Searching crystals that contain tin for a target effective electron mass

An effective electron mass of 0.63 mₑ is wanted, within 0.02 mₑ. The candidates are 11 crystals that contain tin. Each is calculated in turn, with r2SCAN in GPAW.

For each candidate, minimum direct gap has already been calculated. The results are given in the table.

```
candidate   structure  minimum direct gap (eV)
ZrSnPb2O6        Pmm2                      3.2
HfTiSn2S8        C2/m                      0.5
CdGe2SnO7          C2                      2.8
K2SnI4BrCl       I4mm                      0.8
SnPbB2O6          R-3                      4.7
Tl2SnBr6        Fm-3m                      1.5
Ga2SnTe         I-42d                      0.3
ZnBeSn2As4        I-4                      0.8
Ba3HfSn2O9     P4/mmm                      2.6
BaSnF6            R-3                      6.5
Hf2GeSnO8          P2                      3.9
```

The choice is guided by earlier results for crystals that contain tin. In these, a larger minimum direct gap mostly went with a larger effective electron mass.

First, ZrSnPb2O6 is calculated. The result is 0.35 mₑ. Too low a value is found. Next comes BaSnF6, whose minimum direct gap is larger, at 6.5 eV. The result is 0.62 mₑ. The target of 0.63 mₑ is met by this crystal. The search stops here.